Strain along [111] under uniaxial stress as a control on the uniaxial stress of InSb (zinc blende)

Calculations with PET-MAD-S 1.6 in UPET 0.3.1 are used to determine the strain along [111] under uniaxial stress at which InSb (zinc blende) has a uniaxial stress of 0.3 GPa, to within 0.1 GPa. It should be kept in mind that the calculations were restricted to -1, -0.5, +0.5 and +1 %.

At -1 %, the initial run returns -0.7 GPa. The current value is too low, and the physics offers a clear guide here: more stretching needs more tensile stress. Following this, the search turns to -0.5 %, where the value is -0.3 GPa. The last two runs, joined by a straight line, point to roughly +0.25 %. At +0.5 %, the closest setting available, the value is 0.4 GPa. This meets the target of 0.3 GPa within the tolerance, which concludes the search after three runs.